The biaxial strain in the (001) plane is varied until the volume per atom of SiO2 (rutile) equals 7.57 Å³ to within 0.02 Å³. Each run is a calculation with PET-MAD-S 1.6 in UPET. Runs can be carried out at -2, -1, 0, +1 and +2 % only.

Starting at +2 %, the value obtained is 8.03 Å³. At this stage the result is too high. It is known that stretching a crystal usually gives it more volume. The search therefore moves to +1 %, where the calculated value is 7.91 Å³. On a linear estimate from the last two runs, the target lies near −1.8 %. The closest setting available is −2 %, and the result there is 7.57 Å³. This value agrees with the target of 7.57 Å³ within the tolerance, so no further run is required.